**Screening crystals that contain hafnium for a set formation energy**

We have 11 crystals that contain hafnium and want one with a formation energy of −2.70 eV/atom, give or take 0.10 eV/atom. Each candidate gets its own PBEsol calculation in VASP 6.6.1. From earlier calculations, the volume per atom of each candidate is known. The values are as follows.

```
candidate     structure  volume per atom (Å³)
ZrHf2SiO8          C222                12.475
Hf3Co4Ni2Si6       C2/m                13.046
Hf2NbWGe8          Pmmm                16.332
HfNb3O8            C2/m                11.862
HfSiGeSnO8           P2                 9.996
Zr3HfSi4Se4        I4mm                17.964
ZrHf2C3           P-3m1                12.384
HfSi2PbO8         I-4m2                11.196
HfGe               Cmcm                17.734
Zr2HfO6            Immm                10.742
Ba3Hf3Al2         P-4m2                27.793
```

Among crystals that contain hafnium, a larger volume per atom mostly goes with a higher formation energy, according to earlier results. The search uses this to pick its next candidate. We begin with Zr2HfO6, which gives −3.55 eV/atom. That is too low, so we pick a crystal with a larger volume per atom: Hf3Co4Ni2Si6, with 13.046 Å³. It gives −0.83 eV/atom. The last two results, joined by a straight line, suggest a volume per atom of about 11.462 Å³. Among those left, HfSi2PbO8 (11.196 Å³) fits best. Its result is −2.56 eV/atom. The search rule and the data collected over three runs agree on where to look: a volume per atom between 10.742 Å³ and 11.196 Å³. The list of untried candidates, however, holds nothing in that interval, and the search ends there. Of all the crystals tested, HfSi2PbO8 comes closest, with −2.56 eV/atom.